The question is at which strain along [001] under uniaxial stress the uniaxial stress of ZnIn4CdSe8 (C2) reaches −0.216 GPa, within 0.050 GPa. I approached it with r2SCAN calculations in VASP. It should be said that the calculations are restricted to -1, -0.5, +0.5 and +1 %.

At −1 %, the calculation gives −0.497 GPa. At this point the result is too low. It is known that more stretching needs more tensile stress, so the search moves to +0.5 %. This gives 0.234 GPa. Drawing a straight line through the two most recent points puts the target near −0.42 %, so the next run is at −0.5 %, the closest setting available, and it yields −0.247 GPa. This agrees with −0.216 GPa within the tolerance, so no further runs are needed.